### Locating the pressure at which FeCl3 (ReO3 type) reaches a set mean nearest-neighbour distance

Using VASP 6.6.1 with PBEsol, we vary the pressure for FeCl3 (ReO3 type) until its mean nearest-neighbour distance comes to 2.2612 Å, within 0.0050 Å. The available runs cover 0, 2, 4, 6 and 8 GPa and no other settings.

The search begins at 0 GPa, which gives 2.3362 Å. The value so far is too high. Since pressure usually brings the atoms closer together, the next run moves to 2 GPa. It gives 2.3081 Å. A linear estimate from the last two runs puts the target near 5.3 GPa. We run at 6 GPa, the closest available setting, and obtain 2.2629 Å. The result is close enough to 2.2612 Å, and no further runs are needed.